Strain along [0001] under uniaxial stress as a control parameter for the density of SiC (P3m1)

The question addressed here is at which strain along [0001] under uniaxial stress the density of SiC (P3m1) reaches 3.31 g/cm³, within 0.01 g/cm³. It is answered by PBEsol calculations in VASP. Calculations can be carried out only at -3.6, -2.4, -1.2 and 0 %.

Starting at -1.2 %, the calculation returns 3.25 g/cm³.

The current value is too low. It is known that stretching a crystal usually lowers its density. The search therefore moves to -3.6 %, which yields 3.31 g/cm³. This value meets the target of 3.31 g/cm³ within the tolerance, and no further run is needed.